**Which of the crystals of space group Imma reaches a chosen maximum zone-centre phonon frequency without LO shift**

The task is to find, among 14 crystals of space group Imma, a crystal with a maximum zone-centre phonon frequency without LO shift of 590.60 cm⁻¹ within 20.00 cm⁻¹. We use MACE-MPA-0 in MACE and treat the candidates one by one.

The following table gives, for every candidate, the mean nearest-neighbour distance known from earlier calculations.

```
candidate  mean nearest-neighbour distance (Å)
ScPdRu                                    2.72
MoSnS4                                    2.48
MgTiPtO4                                  2.00
Y2TaBiO7                                  2.13
FePdB2                                    2.02
AlCuPt                                    2.51
ScAlO3                                    1.93
HfVMn                                     2.62
VSnS4                                     2.43
CuAgO4                                    1.96
TaNbAl4                                   2.73
MnFeCoS4                                  2.19
LaMnCu                                    2.86
Zr2SiN4                                   2.01
```

The choice of the next candidate follows a trend seen in earlier results for crystals of space group Imma: a larger mean nearest-neighbour distance mostly comes with a lower maximum zone-centre phonon frequency without LO shift.

1. A first calculation, for ScPdRu, returns 267.84 cm⁻¹.
2. This result is too low, so we turn to a crystal with a smaller mean nearest-neighbour distance: MnFeCoS4, whose mean nearest-neighbour distance is 2.19 Å. It gives 334.65 cm⁻¹.
3. The value lies below the target. We therefore choose ScAlO3, with a smaller mean nearest-neighbour distance of 1.93 Å, and obtain 728.43 cm⁻¹.
4. A straight line through the last two results puts the target at a mean nearest-neighbour distance of about 2.02 Å. Among the remaining candidates, FePdB2 comes nearest (2.02 Å), and it gives 592.09 cm⁻¹.

This crystal matches the target 590.60 cm⁻¹ and ends the search after four runs.